The task was to determine the strain along [110] under uniaxial stress that brings the volume per atom of Li3In (Fm-3m) to 18.28 Å³ within 0.03 Å³. I used PBE in SIESTA for this. The calculations can only be carried out at -3, -1.5, 0, +1.5 and +3 %, so the answer is limited to these settings.

I began at +3 %, which gave 18.80 Å³. With the result too high, I relied on the fact that stretching a crystal usually gives it more volume. That points towards 0 %, which gave 18.48 Å³. Drawing a straight line through the last two results, one arrives at about -1.9 %. The closest setting available is -1.5 %, and it gave 18.37 Å³. On a straight line through the two latest runs, the target falls at about -2.7 %. The run at -3 %, the closest available, gave 18.30 Å³. As this is within the tolerance, no further runs were needed. The search took four runs in total.